A search among crystals of space group P-4m2 for a crystal with a given maximum zone-centre phonon frequency without LO shift

Aim of this experiment: find, among 8 crystals of space group P-4m2, one with a maximum zone-centre phonon frequency without LO shift of 842.37 cm⁻¹ (tolerance 10.00 cm⁻¹). Method: PW91 in SIESTA 5.4.2, one candidate after the other.

The table below lists the volume per atom of each candidate, known from earlier calculations.

```
candidate   volume per atom (Å³)
InBP2                     18.456
ZrHfO4                    11.457
YGaN2                     15.124
AlInP2                    23.739
Ti2Pt2SiGe                17.590
Mg2TeS                    28.718
InAuP2                    23.418
B2AsN                      9.761
```

Previous results for crystals of space group P-4m2 suggest a rule we can use here: a larger volume per atom mostly comes with a lower maximum zone-centre phonon frequency without LO shift. We pick candidates accordingly. We begin with Mg2TeS. Result: 298.13 cm⁻¹. The result is below the target. We therefore choose a candidate with a smaller volume per atom, namely ZrHfO4 (11.457 Å³), and obtain 653.76 cm⁻¹. Since we are below the target, we move to a smaller volume per atom. B2AsN, at 9.761 Å³, gives 839.40 cm⁻¹. That meets the target of 842.37 cm⁻¹, so the search stops with this crystal.